### Shear strain between [010] and [100] and the mean nearest-neighbour distance of AgMo (Cmmm)

We seek the shear strain between [010] and [100] at which AgMo (Cmmm) has a mean nearest-neighbour distance of 2.6219 Å, within 0.0020 Å. The answer comes from PET-MAD-S 1.6 calculations in UPET. The available settings are 0, +0.75, +1.5 and +2.25 %. No others can be used.

A first run at +0.75 % gives 2.6265 Å.

This value is too high. With only one run, the direction is open. A second run at 0 % gives 2.6363 Å.

The value moved away from the target. We try the other direction, at +1.5 %. It yields 2.6168 Å.

The search ends without a match. The settings +0.75 % and +1.5 % are neighbours, and the target of 2.6219 Å lies between their results. Neither result is within the tolerance. The closest is +0.75 %, with 2.6265 Å. A straight line between the two results reaches the target at about +1.11 %.

Each run is listed in the table below, in sequence.

\begin{tabular}{lr}
\hline
strain (\%) & mean nearest-neighbour distance (Å) \\
\hline
0.75 & 2.6265 \\
0 & 2.6363 \\
1.5 & 2.6168 \\
\hline
\end{tabular}